**Share of As replaced by P as a means of fixing the density of AlAs (wurtzite)**

This experiment determines, with PET-OMat-S in UPET, the share of As replaced by P at which AlAs (wurtzite) has a density within 0.1 g/cm³ of 2.7 g/cm³. No setting other than 0, 25, 50, 75 and 100 % can be used in the runs.

Starting at 50 %, the calculation yields 3.0 g/cm³. The value exceeds the target, and one run does not show which way to go, so 75 % is tried next. It gives 2.7 g/cm³. That lies within the tolerance, and no further runs are needed.